### The strain along [001] under uniaxial stress at which Cd3Br2Cl2F2 (Fmmm) reaches a target uniaxial stress

The question here is which strain along [001] under uniaxial stress sets the uniaxial stress of Cd3Br2Cl2F2 (Fmmm) to -0.20 GPa, within 0.04 GPa, and we answer it with CHGNet 0.3.0 calculations in the chgnet package. The available settings are -1, -0.5, +0.5 and +1 %, and no others.

The search begins at -1 %, where the result is -0.33 GPa.

The value so far is too low. Since more stretching needs more tensile stress, the next run moves to +0.5 %, which gives 0.18 GPa.

A straight line through the two latest results crosses the target near -0.62 %. We therefore calculate at -0.5 %, the nearest setting, and get -0.20 GPa.

At -0.5 % we reach -0.20 GPa, close enough to -0.20 GPa, so the search stops after three runs.